Density among crystals that contain molybdenum

Given 15 crystals that contain molybdenum, we look for one whose density equals 11.677 g/cm³ within 0.300 g/cm³, calculating candidates one by one with r2SCAN in GPAW 26.7.0. Known values of the mean atomic mass for the candidates are as follows.

| candidate | structure | mean atomic mass (u) |
|---|---|---|
| MgAlMo4 | C2/m | 73 |
| TaCo4Mo | F-43m | 85 |
| VW2MoSi8 | P2/m | 62 |
| W3MoSi6Ge2 | C2/m | 80 |
| Nb2Mo2CN3 | P3m1 | 54 |
| BaSr3Ca2Mo2O12 | P-4m2 | 43 |
| BaMoO4 | I4_1/a | 50 |
| Ti4Mo2CN | P-3m1 | 51 |
| MoSnS4 | Cmmm | 57 |
| ZrMoCN | P3m1 | 53 |
| AgMo | CsCl type | 102 |
| HfTiMo2N2 | Pm | 74 |
| RuMo | WC type | 99 |
| WMo | R-3m | 140 |
| Ru3Mo | P3m1 | 100 |

In earlier results for crystals that contain molybdenum, crystals with a higher mean atomic mass mostly have a higher density. This rule, which applies to crystals that contain molybdenum, directs the search. The first candidate is ZrMoCN. Its density comes out as 7.576 g/cm³. This is too low, so a crystal with a higher mean atomic mass is tried next: TaCo4Mo, whose mean atomic mass is 85 u. It gives 11.712 g/cm³. At 11.712 g/cm³, TaCo4Mo fulfils the condition, and the search is complete after two runs.